Among 10 crystals of space group P4/mmm, one with a maximum zone-centre phonon frequency without LO shift of 224.00 cm⁻¹, within 20.00 cm⁻¹, is sought. Each candidate gets a separate PET-OMAD-S calculation in UPET 0.3.1.

The table lists the known mean atomic mass of each candidate.

| candidate | mean atomic mass (u) |
|---|---|
| ZrHfCN | 73.93 |
| Ga2CuIr | 98.80 |
| La6MgIn | 121.57 |
| Sr2ScVO6 | 36.71 |
| YAl2InAs4 | 69.67 |
| TiTaNbAl5 | 57.08 |
| CaMg2SbN | 44.89 |
| Y2InPdSi4 | 63.92 |
| Pb2TeS | 143.51 |
| Ti3NbAl4 | 43.05 |

Within crystals of space group P4/mmm, earlier results indicate that the maximum zone-centre phonon frequency without LO shift is mostly lower where the mean atomic mass is higher. This guides which candidate comes next.

1. The first candidate is Y2InPdSi4, with a maximum zone-centre phonon frequency without LO shift of 301.08 cm⁻¹.
2. Since the result lies above the target, ZrHfCN comes next, with a higher mean atomic mass of 73.93 u. Its value is 571.12 cm⁻¹.
3. Against the rule of thumb, ZrHfCN lands further from the target. The mean atomic mass alone does not decide the outcome, and the search continues. Since the result lies above the target, Pb2TeS comes next, with a higher mean atomic mass of 143.51 u. Its value is 96.51 cm⁻¹.
4. A straight line through the last two results puts the target at a mean atomic mass of about 124.82 u. Of the remaining candidates, La6MgIn comes nearest, at 121.57 u, and gives 172.79 cm⁻¹.
5. Drawing a straight line through the two latest points gives a mean atomic mass near 106.84 u, so Ga2CuIr (98.80 u) is next. It gives 232.95 cm⁻¹.

With this result, the crystal sought is found after five runs.